Searching crystals of space group P-43m that contain antimony for a target Young's modulus

We calculate the Young's modulus of 16 crystals of space group P-43m that contain antimony one by one with PET-OMat-S in UPET until one reaches 51 GPa within 6 GPa. Previous calculations already determine the formation energy for every candidate, which the table summarises.

| candidate | formation energy (eV/atom) |
|---|---|
| In4SbAs3 | -0.19 |
| Zr3TiCo4Sb4 | -0.72 |
| LuY3Ni4Sb4 | -0.90 |
| MnPtSb | -0.19 |
| ErY3Ni4Sb4 | -0.90 |
| Ga4SbP3 | -0.29 |
| Ga3InSb4 | -0.12 |
| Mg3Cu3Sb4 | 0.00 |
| Ti4CoIr3Sb4 | -0.75 |
| Lu3YNi4Sb4 | -0.89 |
| AlGa3Sb4 | -0.14 |
| Zr4Co4Sb3As | -0.77 |
| In4Sb3P | -0.11 |
| GaIn3Sb4 | -0.11 |
| Al4SbAs3 | -0.37 |
| Al3GaSb4 | -0.14 |

Earlier results for crystals of space group P-43m that contain antimony show that those with a higher formation energy mostly have a lower Young's modulus. This guides the choice of candidates.

For the first candidate, AlGa3Sb4, the calculation yields 74 GPa. This is too high, so we turn to a crystal with a higher formation energy: Mg3Cu3Sb4, with 0.00 eV/atom, which gives 22 GPa. The result is too low. A lower formation energy points to In4Sb3P, with -0.11 eV/atom, and the calculation gives 53 GPa. With this value within the tolerance, the search has found its crystal after three runs.